Pressure needed for a chosen minimum direct gap in W3MoO12 (Cm)

The minimum direct gap of W3MoO12 (Cm) should come to 1.502 eV, within 0.006 eV. I search over the pressure, with r2SCAN in GPAW. The available settings are 0, 2.5, 5 and 10 GPa, and nothing in between.

At 0 GPa the result is 1.518 eV.

Since the first run sat at an extreme setting and gave too high a value, only one direction is left to search. The next run used 2.5 GPa. It gave 1.489 eV. Neither 0 GPa nor 2.5 GPa is within the tolerance, although the target falls between their results. Closest: 2.5 GPa, giving 1.489 eV. Linear interpolation puts 1.502 eV at about 1.4 GPa.